Finding the biaxial strain in the (001) plane at which LaH2 (fluorite) reaches a given density

Calculations with LDA in VASP are used to find a biaxial strain in the (001) plane for LaH2 (fluorite). At that setting, the density should equal 5.37 g/cm³ within 0.01 g/cm³. The choice of setting is limited. A run can be made at 0, +1, +2 and +3 % only.

The first setting is +1 %. It gives 5.41 g/cm³. The current value is too high. We recall that stretching a crystal usually lowers its density. This points to +3 % as the next setting, and the calculation gives 5.33 g/cm³. A straight line through the two latest results suggests about +2.0 %. Since +2 % is the nearest setting, we run there. It gives 5.37 g/cm³. This is within the tolerance. No further run is needed.